Among 12 crystals of space group Cm, we seek one with a Young's modulus of 51.75 GPa within 9.00 GPa. The calculations use PET-OMat-S as implemented in UPET 0.3.1, one candidate at a time. Previous calculations provide the volume per atom for all candidates. The table below collects them.

\begin{tabular}{lr}
\hline
candidate & volume per atom (Å³) \\
\hline
NiPd2RuSi8 & 15.2 \\
MnCr2CoB2 & 9.0 \\
Si7Ge5 & 21.7 \\
AlWMo2N4 & 12.3 \\
Ta3Si5Ge & 15.0 \\
KSrAl2Au2 & 25.2 \\
TaSi4Ge5 & 22.9 \\
FeCo3Si2 & 10.8 \\
SiGe8SnC2 & 20.1 \\
Mg6Te4SeS & 24.2 \\
TaVAl2O8 & 11.6 \\
Hf2Ti2ZnAu & 18.5 \\
\hline
\end{tabular}

Among crystals of space group Cm, those with a larger volume per atom mostly have a lower Young's modulus, according to earlier results. The search uses this trend. We start with FeCo3Si2, which gives 160.03 GPa. Since the value is above the target, we try Hf2Ti2ZnAu, with a larger volume per atom of 18.5 Å³. This gives 134.63 GPa. The value lies above the target, so we move to a larger volume per atom. TaSi4Ge5 has 22.9 Å³ and gives 71.52 GPa. We draw a straight line through the last two results. It places the target near a volume per atom of 24.3 Å³. The nearest remaining candidate, Mg6Te4SeS at 24.2 Å³, gives 80.82 GPa. Mg6Te4SeS does not follow the trend. Its result moves away from the target, so the volume per atom is not the sole guide. The search goes on. Since the value is above the target, we try KSrAl2Au2, with a larger volume per atom of 25.2 Å³. This gives 48.08 GPa. The search is complete after five runs, as this crystal meets the target within the tolerance.